## Target Grüneisen parameter for NaF (rock salt): search over pressure

For NaF (rock salt), the pressure giving a Grüneisen parameter of 1.49 within 0.01 is located by calculations with PBEsol in VASP 6.6.1. Runs can be performed at 0, 1.5, 3, 4.5 and 6 GPa, and at no other setting.

At 0 GPa, the first run yields 1.57. The first run used the extreme setting at one end of the available range, and its value was already too high. Only settings on one side of it could therefore bring the value down, and the next run used 1.5 GPa, which gave 1.52.

A linear estimate based on the last two runs points to about 2.4 GPa, and the nearest available setting, 3 GPa, yields 1.47. Neither 1.5 GPa nor 3 GPa gives a result within the tolerance of the target value, although the target of 1.49 lies between their results and no setting lies between them. The best available result is 1.47, at 3 GPa. By linear interpolation, the target would be reached near 2.4 GPa.